## Pressure required for a target band gap of SiO2 (P3_221)

At which pressure does the band gap of SiO2 (P3_221) reach 8.5 eV, within 0.1 eV? Calculations with HSE06@PBE in GPAW answer this. All calculations use structures relaxed earlier with PBE. The accessible settings are limited to 0, 5, 10 and 20 GPa.

Starting at 0 GPa gives 7.5 eV. With the first run at an extreme setting giving too low a value, the search can continue on one side only. It continues with 5 GPa, which gives 7.9 eV. A linear estimate from the last two runs puts the target near 12.5 GPa. The closest setting available is 10 GPa, which gives 8.2 eV. Moving further in the same direction, a run at 20 GPa gives 8.5 eV. The result is within the tolerance, so the search stops here, after four runs.